**Matching the minimum direct gap to a target across crystals of space group Cm**

Which of 8 crystals of space group Cm has a minimum direct gap of 3.119 eV, within 0.090 eV? The minimum direct gap is calculated with vdW-DF-cx in SIESTA, one candidate at a time. Already available for every candidate is its mean atomic mass:

| candidate | mean atomic mass (u) |
|---|---|
| GaAlAs2 | 61.6 |
| Sc2GeSnO7 | 35.7 |
| GeSnSe2 | 87.3 |
| Sc2SiGeO7 | 27.5 |
| SrSn3O4 | 63.5 |
| WMo3S8 | 60.7 |
| CaSn3O4 | 57.5 |
| BaSn3O4 | 69.7 |

Earlier results for crystals of space group Cm show that those with a higher mean atomic mass mostly have a smaller minimum direct gap. This guides the choice of candidates.

The calculation for CaSn3O4, the first candidate, yields 1.133 eV.

Below the target. Next is Sc2GeSnO7, whose mean atomic mass is lower at 35.7 u, with a result of 3.146 eV.

This crystal matches the target value 3.119 eV, so the search stops after two runs.